This section finds, by SevenNet-l3i5+D3(BJ) calculations in SevenNet, the pressure at which the lattice parameter c of CO2 (rutile) comes within 0.0020 Å of 4.7264 Å. Calculations are available only at 0, 0.5, 1, 1.5 and 2 GPa.

Run 1: 0.5 GPa, result 4.7215 Å.

It is known that pressure usually shortens the lattice parameters. As the value so far is too low, the search continued with 0 GPa. The result was 4.7299 Å. No setting meets the tolerance. The neighbouring settings 0 GPa and 0.5 GPa bracket the target 4.7264 Å, but neither result is close enough. The closest is 0 GPa, with 4.7299 Å. Linear interpolation between the two results reaches the target at about 0.21 GPa.